Matching a target lattice parameter a across crystals of space group I-4m2 that contain tellurium

This page follows a search among 9 crystals of space group I-4m2 that contain tellurium for a lattice parameter a of 5.9912 Å, within 0.0700 Å. Each candidate gets its own LDA calculation in CP2K 2026.2.

We start from the mean atomic mass, already known for all candidates:

| candidate | mean atomic mass (u) |
|---|---|
| Sc2GeTe4 | 96.13 |
| Zn5TeSe4 | 77.04 |
| ScGeBiTe4 | 119.57 |
| PbBi2Te4 | 162.22 |
| Ga2GeTe2Se2 | 89.32 |
| GeBiSbTe4 | 130.54 |
| Y2TeSe2 | 92.67 |
| GaGeSbTe4 | 110.64 |
| Hg3Pb2Te5 | 165.42 |

We choose candidates using a trend from earlier results for crystals of space group I-4m2 that contain tellurium: where the mean atomic mass is higher, the lattice parameter a is mostly larger.

1. The first candidate is Y2TeSe2, and its lattice parameter a comes out as 4.2778 Å.
2. We need a higher result, so we take PbBi2Te4, with a higher mean atomic mass of 162.22 u. The calculation gives 6.2352 Å.
3. We need a lower result, so we take GeBiSbTe4, with a lower mean atomic mass of 130.54 u. The calculation gives 6.0664 Å.
4. A straight line through the last two results puts the target at a mean atomic mass of about 116.43 u. Of the crystals left, ScGeBiTe4 comes nearest, with 119.57 u. It gives 5.9673 Å.

The search therefore ends with this crystal as the one we are looking for.